Which pressure puts the lattice parameter a of Mn3Sn (P6_3/mmc) where I want it

I am searching for the pressure that brings the lattice parameter a of Mn3Sn (P6_3/mmc) to 5.4428 Å, within 0.0050 Å. Each run is a MACE-MPA-0 calculation in MACE. The settings open to me are 0, 2, 4 and 6 GPa, and nothing else.

Starting at 0 GPa, I get 5.4808 Å.

The current value is too high, and pressure usually shortens the lattice parameters. That points me to 2 GPa, which came out at 5.4438 Å. This one is within tolerance: 5.4438 Å at 2 GPa, after two runs.